At what pressure does the exciton binding energy of SiHCl2 (P2_1/c) reach 1.30 eV, to within 0.03 eV? This question is addressed here by calculations with HSE06+BSE in VASP. These calculations start from structures that had already been relaxed with r2SCAN+rVV10. The set of settings at which calculations were possible is limited to 0, 2, 4 and 6 GPa.

The search begins at 0 GPa, where the value obtained is 1.68 eV. A value that is too high at an extreme setting leaves only one direction open. Accordingly, 2 GPa was examined next, and it gave 1.37 eV. The change was in the right direction but insufficient. Continuing in the same direction, a calculation at 4 GPa gives 1.20 eV. Between the adjacent settings 2 GPa and 4 GPa the result passes the target of 1.30 eV, but neither lies within the tolerance. The nearest result is that of 2 GPa, namely 1.37 eV. By linear interpolation, the target would be reached at about 2.8 GPa.